**Finding the biaxial strain in the (001) plane that gives CrWN2 (Pmm2) a set mean nearest-neighbour distance**

Target: a mean nearest-neighbour distance of 2.0715 Å for CrWN2 (Pmm2), within 0.0010 Å. Calculations with MACE-MPA-0 in MACE search over biaxial strain in the (001) plane. Only the settings -1.6, -0.8, 0, +0.8 and +1.6 % are available for runs.

A first calculation at 0 % yields 2.0858 Å.
Because stretching a crystal usually moves its atoms apart, a value that is too high points to -1.6 %. That setting gives 2.0711 Å.
That meets the target of 2.0715 Å within tolerance. The search stops here, after two runs.
Interpolating between runs puts exactly 2.0715 Å at about -1.556 %.